Aim: find the pressure at which RbPbBr3 (cubic perovskite) has an effective electron mass of 0.127 mₑ, within 0.005 mₑ. Method: PBE, run in GPAW. The choice is restricted to 0, 2, 4 and 6 GPa.

First run at 2 GPa: the result is 0.183 mₑ. Too high. The direction is not yet known, so a second run is made at 0 GPa. It gives 0.218 mₑ.

A straight line through the last two runs reaches the target at about 5.2 GPa. The nearest available setting, 6 GPa, gives 0.124 mₑ. This lies close enough to the target of 0.127 mₑ, and the search stops after three runs.